# Which of the crystals that contain oxygen has the wanted density

Here is how I searched 10 crystals that contain oxygen for a density of 5.320 g/cm³, within 0.100 g/cm³. The runs used SCAN+rVV10 in VASP 6.6.1, one candidate at a time. Each candidate's mean atomic mass was already available:

| candidate | structure | mean atomic mass (u) |
|---|---|---|
| TeO2 | P4_12_12 | 53 |
| ZrO2 | P4_2/mnm | 41 |
| FeO | rock salt | 36 |
| LiO | P4_2/mmc | 11 |
| CsNbO3 | P4mm | 55 |
| HfPbO4 | I4_1md | 75 |
| Si2SnO6 | C2 | 30 |
| SrBi2O6 | P-31m | 67 |
| Al2CO | R-3m | 20 |
| YAl3O6 | R3 | 27 |

Earlier results help here. For crystals that contain oxygen, those with a higher mean atomic mass mostly show a higher density. So the mean atomic mass guides the search. The first run was for Si2SnO6. It gave a density of 3.682 g/cm³. That falls short. A crystal with a higher mean atomic mass should help, so I ran ZrO2, whose mean atomic mass is 41 u. It gave 5.335 g/cm³. This one fits, so I stopped here.